At which strain along [100] under uniaxial stress does the mean nearest-neighbour distance of BaAgSeF (P4/nmm) come to 2.6876 Å, within 0.0006 Å? Calculations with PBEsol in SIESTA are used to answer this. Calculations are available only at the following settings: 0, +1, +2 and +3 %.

A first calculation at 0 % gives 2.6945 Å.
The first run was made at a setting at one end of the range, and its value was too high, so only settings on one side remain. The next run therefore uses +2 %, which gives 2.6873 Å.
This value is acceptable, being within the tolerance, and the search concludes with two runs in all.
By interpolation, the value would be exactly 2.6876 Å at about +1.92 %.